Crystals that contain silver screened for a wanted bulk modulus

The aim was to find, among 13 crystals that contain silver, a crystal with a bulk modulus of 63.37 GPa within 4.00 GPa. Calculations used PET-MAD-S 1.6 in UPET 0.3.1, one candidate after another. For each candidate, the volume per atom is known from earlier calculations, as shown in the following table.

\begin{tabular}{lr}
\hline
candidate & volume per atom (Å³) \\
\hline
Cu3AgSb4S8 (Pm) & 21.66 \\
CuAg5Sb2 (Pm) & 18.72 \\
CuAgHgGeS4 (I-4) & 21.46 \\
AgS (zinc blende) & 22.51 \\
In4Ag3AuI4N4 (C2) & 24.25 \\
K5AgTe3 (P-62m) & 43.81 \\
K2AgWCl6 (Fm-3m) & 26.49 \\
LuAgAs4O12 (P-1) & 13.90 \\
GaInAg2O4 (P-3m1) & 13.33 \\
AgAu (P4/mmm) & 17.61 \\
Cu3Ag (Cu3Au type) & 12.98 \\
Ba2Ag2BiAs (P-3m1) & 30.58 \\
BeAg2GeS4 (I-42m) & 19.76 \\
\hline
\end{tabular}

Among crystals that contain silver, a larger volume per atom mostly goes with a lower bulk modulus, according to earlier results. This trend guided the search.

We began with K2AgWCl6, which gives 31.97 GPa.

The value is too low. The next candidate, BeAg2GeS4, has a smaller volume per atom of 19.76 Å³ and gives 65.76 GPa.

This crystal meets the target of 63.37 GPa, and the search ends.